**Search among crystals that contain germanium for a target elastic constant C11**

Among 9 crystals that contain germanium, a crystal with an elastic constant C11 of 172.99 GPa (tolerance 10.00 GPa) is sought. Each candidate is calculated separately with PET-OMat-S in UPET 0.3.1. The mean nearest-neighbour distance of each candidate, known from earlier calculations, is listed below.

| candidate | mean nearest-neighbour distance (Å) |
|---|---|
| Mg2CuGe (F-43m) | 2.826 |
| Ti3Ge (Pm-3n) | 2.597 |
| Hf3Co3SiGe2 (P-6) | 2.517 |
| NaZnGe (P4/nmm) | 2.782 |
| Mn6ZnGeC2 (P4/mmm) | 2.055 |
| SiGe5N8 (R-3m) | 1.924 |
| Fe3Ge (Cu3Au type) | 2.569 |
| ZrFe6Ge4 (R-3m) | 2.501 |
| TiMoGe (P3m1) | 2.614 |

Among crystals that contain germanium, a larger mean nearest-neighbour distance has mostly gone with a lower elastic constant C11 in earlier results. The next candidate is chosen on this basis.

The first candidate is ZrFe6Ge4. Its elastic constant C11 is 249.10 GPa. Above target. Selecting a larger mean nearest-neighbour distance: TiMoGe, mean nearest-neighbour distance 2.614 Å, result 172.08 GPa. The value lies within the tolerance around the target of 172.99 GPa, so this crystal is the one sought.